Sought is the strain along [001] under uniaxial stress that brings the uniaxial stress of MgSiP2 (I-42d) to -0.52 GPa, to within 0.06 GPa, as calculated with PBEsol in CP2K. Runs can be done only at -1.6, -0.8, +0.8 and +1.6 %.

Starting at +0.8 %, the result is 0.30 GPa. So far the result is too high, and more stretching needs more tensile stress. This points to -0.8 % as the next setting. It gives -0.28 GPa.

A straight line through the last two runs reaches the target at about -1.46 %. The nearest available setting is -1.6 %, which gives -0.54 GPa. This is within the tolerance, so the search ends here.

All runs described above are listed below in the order in which they were made.

```
strain (%),uniaxial stress (GPa)
0.8,0.30
-0.8,-0.28
-1.6,-0.54
```